# Target band gap of Zn3TeS2 (I-4m2) reached through the biaxial strain in the (001) plane

Calculations with PBE in the unnamed code are used to find the biaxial strain in the (001) plane at which Zn3TeS2 (I-4m2) has a band gap of 0.980 eV, to within 0.020 eV. Calculations are available for -4.5, -3, -1.5 and 0 % only.

The first calculation, at -4.5 %, results in 0.723 eV. The first run was made at the extreme setting and gave a value that is too low, so only settings on one side remain. The next run, at -1.5 %, gives 0.980 eV. This result lies within the tolerance, so no further runs are made.